Target: a density of 10.649 g/cm³ for Hf3Te2 (I4/mmm), to within 0.006 g/cm³. Variable: strain along [100] under uniaxial stress. Calculations: r2SCAN+D3(BJ), VASP. Calculations are available only at 0, +0.75, +1.5 and +2.25 %.

At 0 %, the calculation yields 10.718 g/cm³. It is known that stretching a crystal usually lowers its density. As the value so far is too high, the search continued with +0.75 %. The result was 10.692 g/cm³.

A straight line through the last two runs reaches the target at about +1.99 %. The nearest available setting is +2.25 %, which gives 10.633 g/cm³. The straight line through the previous two results meets the target at roughly +1.84 %, so the next run is at +1.5 %, the closest setting available. It gives 10.663 g/cm³. Neither +1.5 % nor +2.25 % gives a result within the tolerance, although the target 10.649 g/cm³ lies between their results and no setting lies between them. The better of the two is +1.5 %, at 10.663 g/cm³. The linear estimate for the target is about +1.85 %.